For Sr2TiNbO6 (P4/mmm), the task is to tune the strain along [100] under uniaxial stress until the transverse strain is 0.3 %, within 0.1 %. Each setting is calculated with PBEsol in VASP. The available settings are -3, -1.5, +1.5 and +3 %, and any answer must come from this list.

The first run, at +3 %, gives -0.6 %.
Our current value was too low. Physics helps here: a crystal that is stretched in one direction usually shrinks across it. That fixes the side of the next setting, +1.5 %, and the run there gave -0.3 %.
Taking a straight line through the last two runs, we expect the target near -1.5 %. The run at -1.5 %, the nearest setting available, gives 0.3 %.
This result is inside the tolerance, so the search is complete.

Here is the full list of runs described in this section, in the order in which they were carried out.

```
strain (%)	transverse strain (%)
3	-0.6
1.5	-0.3
-1.5	0.3
```